Calculations with PBE+D3(BJ) in the unnamed plane-wave code, one candidate at a time, are used to find which of 14 crystals of three elements has a mean nearest-neighbour distance of 2.5238 Å, allowing 0.0200 Å. The following table gives the known mean atomic mass for every candidate.

```
candidate,structure,mean atomic mass (u)
ZnSnN2,P-6m2,53.0
NbBiC2,P6_3mc,81.5
In2SeS,P-6m2,85.2
Zr3HfS8,P-3m1,59.1
Al2AsBr,Cm,52.2
PbSO,P4/nmm,85.1
Al2SeS,P-6m2,41.2
CuBiO2,P4mm,76.1
TaWS4,Pmma,82.2
Al4SbN3,P3m1,34.0
LaCeTe6,Amm2,130.6
V2TeS3,P3m1,54.3
ZrHf2Se6,P-31m,102.4
TiSnS4,P-3m1,49.1
```

Past results for crystals of three elements suggest that a higher mean atomic mass mostly comes with a larger mean nearest-neighbour distance. The search leans on that tendency when picking candidates.

1. To start with, LaCeTe6 is calculated and gives 3.1587 Å.
2. That is too high, so the next candidate should have a lower mean atomic mass: NbBiC2, with 81.5 u. It gives 2.1212 Å.
3. Drawing a straight line through the two latest results suggests a mean atomic mass of roughly 100.6 u. The nearest remaining candidate is ZrHf2Se6, at 102.4 u, which yields 2.6709 Å.
4. Being too high, the result points towards a lower mean atomic mass, so In2SeS is tried next. Its mean atomic mass is 85.2 u, and it yields 2.5971 Å.
5. Since the value is above the target, the search moves to a crystal with a lower mean atomic mass, namely TaWS4 (82.2 u), which gives 2.4230 Å.
6. Being too low, the result points towards a higher mean atomic mass, so PbSO is tried next. Its mean atomic mass is 85.1 u, and it yields 2.5202 Å.

With that, the target of 2.5238 Å is met within the tolerance, and the search has found its crystal after six runs.